## Among point defects in crystals that contain tin, a crystal with a given defect formation energy

Among 12 point defects in crystals that contain tin, the aim is to find one with a defect formation energy of 1.88 eV, within 0.20 eV, by calculating the defect formation energy with r2SCAN in GPAW for one candidate after another.

The table below summarises the maximum shift of a host atom of the candidates, known from earlier calculations.

```
candidate    crystal structure                                                       defect  max. shift of a host atom (Å)
Si4Ge5Sn2C                  Cm                            Sn interstitial, cell of 25 atoms                          1.493
Si5Ge6Sn                    Pm            Si-on-Ge antisite (site 6 of 6), cell of 24 atoms                          0.033
Si3Ge4Sn                 P-43m                          Sn-on-Si antisite, cell of 32 atoms                          0.171
ZrSnS4                    Imma          S vacancy (next to 1 Sn and 2 Zr), cell of 23 atoms                          0.493
Si3Ge3Sn2                   Pm  Ge-on-Si antisite (next to 1 Ge and 3 Sn), cell of 32 atoms                          0.034
GeSnSeS                    R3m                                 Ge vacancy, cell of 27 atoms                          0.149
Ge4SnTe3Se2                 Cm                             H interstitial, cell of 31 atoms                          0.565
Si5SnC6                   P31m                    C vacancy (site 3 of 3), cell of 35 atoms                          0.475
Si3Ge5Sn2                 Imm2            Ge-on-Si antisite (site 1 of 2), cell of 30 atoms                          0.040
Sn3TeSeS                  P3m1                            Se interstitial, cell of 25 atoms                          1.214
Si2GeSnO8                 Cmm2                   Si vacancy (site 1 of 2), cell of 23 atoms                          0.164
SiGeSn                    P3m1                  Ge vacancy (next to 4 Sn), cell of 23 atoms                          0.410
```

Earlier results for point defects in crystals that contain tin show that those with a larger maximum shift of a host atom mostly have a higher defect formation energy, which guides the choice among these candidates.

To begin with, the C vacancy in Si5SnC6 is calculated and yields 3.91 eV.

Too high a result calls for a smaller maximum shift of a host atom, and the Sn-on-Si antisite in Si3Ge4Sn, with 0.171 Å, gives 0.09 eV.

Linear estimation from the last two results suggests a maximum shift of a host atom of about 0.313 Å. Nearest among those left is the Ge vacancy in SiGeSn, with 0.410 Å, which gives 1.78 eV.

The crystal thus meets the target within the tolerance, and the search ended.